For AlGaFe3 (R-3m), which thickness of a film with (10-11) faces gives a mean nearest-neighbour distance of 2.409 Å? Within 0.002 Å is close enough. Calculations with PBEsol in the unnamed plane-wave code will tell. Runs are only possible at 4.2, 8.3, 12.5 and 16.7 Å.

At 4.2 Å, the starting point, the value is 2.383 Å.

Starting at an extreme setting gave a value that was too low. Only one direction is now open. The next run uses 8.3 Å and returns 2.384 Å.

The value moved towards the target but did not reach it. So we carry on to 12.5 Å. It gives 2.410 Å.

This meets the target of 2.409 Å. We stop here.